We look for the pressure at which GeSn2C (P-4m2) has a lattice parameter a of 3.87 Å (to within 0.01 Å), using PBE+D3(BJ)+SOC in VASP 6.6.1. Runs can be performed at 0, 2, 4 and 6 GPa, but not at any intermediate setting.

We start at 0 GPa, which gives 3.93 Å. The value we have is too high, and pressure usually shortens the lattice parameters. This places the next run at 2 GPa, which returns 3.90 Å. Fitting a straight line to the last two runs gives about 4.0 GPa. Running at 4 GPa, the nearest setting, yields 3.87 Å. The result falls within the tolerance, and no further runs are needed.